I look for a transverse speed of sound of 1.55 km/s, within 0.02 km/s, among 13 crystals that contain caesium. Each candidate is calculated separately with r2SCAN in GPAW.

From previous calculations, the candidates have the following mean nearest-neighbour distances:

```
candidate	structure	mean nearest-neighbour distance (Å)
CsSnBr3	cubic perovskite	3.162
CsSnI3	cubic perovskite	3.380
CsBr	CsCl type	3.747
CsHgCl3	cubic perovskite	2.887
CsKMgSe2	P-4m2	2.999
CsPbI3	P4/mbm	3.356
Cs2PtI6	Fm-3m	3.017
CsPbI3	cubic perovskite	3.437
Cs2NaInCl6	Fm-3m	2.791
CsNa2Sb	Heusler	3.495
CsSnCl3	cubic perovskite	3.014
Cs2AlGaS4	C2	2.622
CsBr	rock salt	3.660
```

Previous results for crystals that contain caesium link mean nearest-neighbour distance and transverse speed of sound. Those with a larger mean nearest-neighbour distance mostly have a lower transverse speed of sound, and I choose on that basis.

First candidate: Cs2NaInCl6. Result: 1.98 km/s.

That is above the target. Next is CsSnI3, with a larger mean nearest-neighbour distance of 3.380 Å. Result: 1.43 km/s.

A straight line through the last two results puts the target at a mean nearest-neighbour distance of about 3.251 Å. Of those left, CsSnBr3 comes nearest, at 3.162 Å. It gives 1.56 km/s.

This crystal meets the target. Done after three runs.